At what biaxial strain in the (001) plane does Sn4TeSe2S (Pmm2) have an in-plane stress of 0.956 GPa, within 0.200 GPa? Calculations with PBEsol in VASP 6.6.1 answer this. Of all possible settings, only -2, -1, +1 and +2 % are covered by calculations.

A first calculation at −2 % returns −2.205 GPa.

Given that more stretching needs more tensile stress, and that the present result is too low, the search continues with +1 %. The value there is 0.978 GPa.

That result meets the target of 0.956 GPa within the tolerance, so no further runs are needed.